Here we search 8 crystals of space group P-43m for a minimum direct gap of 1.716 eV, allowing 0.100 eV. The calculations use r2SCAN+SOC in the unnamed code and treat one candidate at a time.

The table below summarizes the mean nearest-neighbour distance of each candidate, taken from earlier calculations.

```
candidate	mean nearest-neighbour distance (Å)
Ti3SnC4	2.06
ScAl3N4	1.93
ScB3N4	1.69
ScGa3N4	1.98
VAg3Te4	2.66
Na3VTe4	2.74
Ti3SiC4	1.96
Li3VTe4	2.61
```

Among crystals of space group P-43m, a larger mean nearest-neighbour distance has mostly gone together with a smaller minimum direct gap in earlier results. This helps us decide which candidate to try next. The first candidate is Na3VTe4, and its minimum direct gap comes out as 1.329 eV. We are below the target, and a crystal with a smaller mean nearest-neighbour distance comes next: Li3VTe4, at 2.61 Å. Its result is 1.304 eV. Against our rule of thumb, Li3VTe4 takes us away from the target. Other factors besides the mean nearest-neighbour distance must matter, and we proceed with the search. We are below the target, and a crystal with a smaller mean nearest-neighbour distance comes next: ScGa3N4, at 1.98 Å. Its result is 2.915 eV. This is too high, so we turn to a crystal with a larger mean nearest-neighbour distance: Ti3SnC4, whose mean nearest-neighbour distance is 2.06 Å. It gives 1.702 eV. With this, the target of 1.716 eV is met, and the search among the crystals ends.